## Finding the pressure that gives SiGe (zinc blende) a chosen maximum zone-centre phonon frequency without LO shift

Goal: a maximum zone-centre phonon frequency without LO shift of 415 cm⁻¹ for SiGe (zinc blende), within 2 cm⁻¹, by choosing the pressure. Method: LDA, run in Quantum ESPRESSO 7.5. Only the settings 0, 2, 4 and 6 GPa are open to us.

First run: at 0 GPa, the result is 412 cm⁻¹.

The first run used an extreme setting. Its value is too low. Only settings on one side remain. The next run uses 2 GPa. It gives 421 cm⁻¹.

No available setting meets the target of 415 cm⁻¹. The neighbours 0 GPa and 2 GPa bracket it. Both results miss by more than the tolerance. The nearer one is 0 GPa, at 412 cm⁻¹. Between the two, a straight line crosses the target near 0.7 GPa.